We want the pressure at which NiSe (NiAs type) has a volume per atom of 15.042 Å³. A deviation of up to 0.040 Å³ is acceptable. The calculations use PET-OMat-S in UPET 0.3.1. Runs are available only at 0, 2.5, 5 and 7.5 GPa.

The starting point is 0 GPa. There the value is 15.393 Å³. So far the value is too high. We know that pressure lowers the volume per atom. The search therefore moves to 2.5 GPa. The result is 15.057 Å³. The result is close enough to 15.042 Å³. The search is complete after two runs.